# Screening crystals that contain germanium for minimum direct gap

This section identifies which of 10 crystals that contain germanium has a minimum direct gap of 2.283 eV, within 0.080 eV. The minimum direct gap is calculated for one candidate at a time with LDA in GPAW 26.7.0. The geometries used here come from an earlier relaxation with rev-vdW-DF2. For each candidate, the mean atomic mass is available in advance:

| candidate | structure | mean atomic mass (u) |
|---|---|---|
| GeSnTe2 | P2_1/m | 111.63 |
| MgGeO2 | Cmc2_1 | 32.23 |
| Sc2Ge2Te5 | P-3m1 | 97.02 |
| Ge2BiSb3Te8 | Pm | 124.31 |
| GeSiO3 | R-3 | 29.74 |
| Sc2GeSb2Se7 | P-3m1 | 79.90 |
| Ge2IN | Pmn2_1 | 71.54 |
| Ge3Cl8 | P2_1/c | 45.59 |
| Ge2SbAsS5 | P3m1 | 55.80 |
| ScGe2SbSe5 | P3m1 | 78.54 |

The choice of candidates rests on a trend seen in earlier results for crystals that contain germanium, where a higher mean atomic mass mostly comes with a smaller minimum direct gap.

1. The initial calculation, for Ge2SbAsS5, yields 0.460 eV.
2. Since the result is too low, GeSiO3 is chosen next for its lower mean atomic mass (29.74 u). Its calculation yields 3.638 eV.
3. A straight line through the last two results places the target at a mean atomic mass of about 40.85 u. Of the remaining candidates, Ge3Cl8 comes closest (45.59 u) and gives 1.483 eV.
4. By a linear estimate, the target corresponds to a mean atomic mass of about 39.71 u. MgGeO2, whose mean atomic mass of 32.23 u is nearest among the remaining candidates, yields 2.319 eV.

This crystal is therefore the one sought, and the search ends.